Here is how I searched 13 crystals of space group P6_3/mmc for a maximum zone-centre phonon frequency without LO shift of 400 cm⁻¹, within 30 cm⁻¹. The runs used r2SCAN+rVV10 in the unnamed plane-wave code, one candidate at a time.

These are the volumes per atom from earlier calculations, one per candidate.

| candidate | volume per atom (Å³) |
|---|---|
| WSe2 | 20.7 |
| MoTe2 | 25.7 |
| VS2 | 17.7 |
| TaB2 | 9.7 |
| MoB2 | 9.1 |
| WS2 | 18.1 |
| Pb3BPO3 | 18.0 |
| TaSe2 | 22.4 |
| VSe2 | 20.6 |
| VTe2 | 26.2 |
| TaS2 | 19.4 |
| MoS2 | 18.1 |
| HfSe2 | 25.3 |

The choice follows a trend seen for crystals of space group P6_3/mmc: where the volume per atom is larger, the maximum zone-centre phonon frequency without LO shift is mostly lower. VSe2 came first, with a result of 357 cm⁻¹. That falls short. A crystal with a smaller volume per atom should help, so I ran TaS2, whose volume per atom is 19.4 Å³. It gave 405 cm⁻¹. This one fits, so I stopped here.